Let us find, among 14 crystals of two elements, one whose band gap is 5.57 eV within 0.20 eV. We calculate the candidates one by one with r2SCAN+D3(BJ) in VASP 6.6.1.

The candidates and their known mean atomic mass are as follows.

```
candidate,structure,mean atomic mass (u)
SnSe,Pnma,98.8
MoS2,P6_3/mmc,53.4
MgI2,CdI2 type,92.7
RbSi2,P4/mmm,47.2
SiO2,I4_122,20.0
BH3,P2_1/c,3.5
CF4,P1,17.6
CdSe,zinc blende,95.7
BAs,CsCl type,42.9
In3As,ReO3 type,104.8
RbCl,rock salt,60.5
InSe,rock salt,96.9
CaO,zinc blende,28.0
MoTe2,P2_1/m,117.0
```

Earlier results for crystals of two elements show that those with a higher mean atomic mass mostly have a smaller band gap. We use this to guide the choice. We start with In3As, which gives 0.00 eV. This is too low, so a crystal with a lower mean atomic mass is chosen next: BAs, with a mean atomic mass of 42.9 u. It gives 0.00 eV. Being below the target, the result points to a lower mean atomic mass. For BH3 (mean atomic mass 3.5 u), the calculation gave 5.87 eV. Using a linear estimate through the last two points, we aim for a mean atomic mass of about 5.5 u. That leads us to CF4, with 17.6 u, and the result is 10.12 eV. The value for CF4 went the wrong way. This shows that the mean atomic mass is only a rough guide. Since the result exceeds the target, the next candidate has a higher mean atomic mass. This is CaO (28.0 u), which gives 3.74 eV. From the last two results, a straight line points to a mean atomic mass of about 25.0 u. Among those left, SiO2 is closest with 20.0 u. The calculation gives 5.58 eV. So this crystal is the one we were looking for.